The biaxial strain in the (11-20) plane at which Mg2ZnCdO4 (P3m1) reaches a given density

Let us ask at what biaxial strain in the (11-20) plane the density of Mg2ZnCdO4 (P3m1) equals 4.59 g/cm³, allowing a tolerance of 0.01 g/cm³. The answer comes from calculations with WC, made in SIESTA. We are restricted to the settings -2, -1, 0, +1 and +2 %, since these are the only ones for which calculations can be run.

A first calculation at 0 % yields 4.64 g/cm³.

The value so far is too high. Since stretching a crystal usually lowers its density, the next setting lies on the side that corrects this, and it is +2 %. It gives 4.56 g/cm³.

Drawing a straight line through the last two results, we expect the target at about +1.2 %. The closest setting we can use is +1 %. It gives 4.60 g/cm³.

With this result inside the tolerance, the search is complete. It took three runs.